Calculations with HSE06 (VASP) were run on one candidate after the other to find which of 13 crystals that contain sulfur has a minimum direct gap of 4.74 eV, with a tolerance of 0.20 eV. All crystal structures were relaxed beforehand with r2SCAN.

For each candidate, the known mean atomic mass is given in the following table.

| candidate | mean atomic mass (u) |
|---|---|
| Ga2In6Te7S (Amm2) | 109.6 |
| Ca2MgS3 (P-3m1) | 33.4 |
| NaAlTeS (Pmm2) | 52.4 |
| MgS (rock salt) | 28.2 |
| Be2SeS (I-42d) | 32.3 |
| Mg3HgTe2S2 (P3m1) | 74.1 |
| NbCuS3 (C2/m) | 50.5 |
| PtSnS4 (P-4m2) | 73.7 |
| AgSbS2 (R3m) | 73.4 |
| Zn2PbS3 (P-3m1) | 72.4 |
| Zr3HfS8 (Cmmm) | 59.1 |
| SrPtS2O (Cmcm) | 72.6 |
| Zn3HgSeS3 (P3m1) | 71.5 |

The choice of candidates was guided by earlier results for crystals that contain sulfur, in which those with a higher mean atomic mass mostly show a smaller minimum direct gap. To begin, Be2SeS is taken, giving a minimum direct gap of 3.72 eV. Below target. Next is MgS, chosen for its lower mean atomic mass (28.2 u), with the result 4.86 eV. This crystal is therefore the one sought, and the search ends here.